**Which of the crystals of space group Cm that contain sulfur reaches the wanted density?**

This page follows a search among 13 crystals of space group Cm that contain sulfur for a density of 5.952 g/cm³, within 0.050 g/cm³. Each candidate gets its own r2SCAN+D3(BJ)-ATM calculation in the unnamed plane-wave code. The following table gives the mean atomic mass, known in advance, for each candidate.

```
candidate	mean atomic mass (u)
Zn3SeS2	57
Zn3Ga3SbAs2S3	64
Ga2SeS	63
Zn3Ga3Sb2AsS3	68
W3SeS5	88
Ga4TeSe2S	75
Ga4Te3S	87
WMo3S8	61
Sn4Se5S3	80
Ga4Te2SeS	81
Ga4Se3S	68
ZrHf3Se3S5	85
NbReMoS6	63
```

Earlier results for crystals of space group Cm that contain sulfur show that those with a higher mean atomic mass mostly have a higher density. We use this to guide the choice. Our first calculation, for NbReMoS6, yields 5.698 g/cm³. Since the value is too low, we try Ga4Se3S, which has a higher mean atomic mass (68 u). It gives 4.743 g/cm³. The result for Ga4Se3S runs against the rule of thumb, so other factors besides the mean atomic mass play a part. Since the value is too low, we try Ga4Te2SeS, which has a higher mean atomic mass (81 u). It gives 4.958 g/cm³. Too low, so we pick W3SeS5, with a higher mean atomic mass of 88 u, and get 7.809 g/cm³. Fitting a straight line to the last two results gives about 83 u for the mean atomic mass. The closest candidate left is ZrHf3Se3S5 (85 u), which yields 5.941 g/cm³. This crystal matches the target of 5.952 g/cm³, and the search ends.